At which biaxial strain in the (001) plane does the volume per atom of GaP (zinc blende) come to 20.473 Å³, give or take 0.030 Å³? We answer this with rSCAN runs in GPAW. The available settings are limited to -1.5, -0.75, 0, +0.75 and +1.5 %, and the answer must be sought among these.

We started at +0.75 % and got 20.712 Å³. 0 % is the next setting to try, since the current value is too high and stretching a crystal usually gives it more volume. It comes out at 20.545 Å³. Still not there, though the direction is right. At -0.75 % we get 20.375 Å³. The target of 20.473 Å³ falls between the results for -0.75 % and 0 %, two neighbouring settings, but neither is within the tolerance. The closest is 0 %, at 20.545 Å³. A straight line between the two results reaches 20.473 Å³ at about -0.32 %.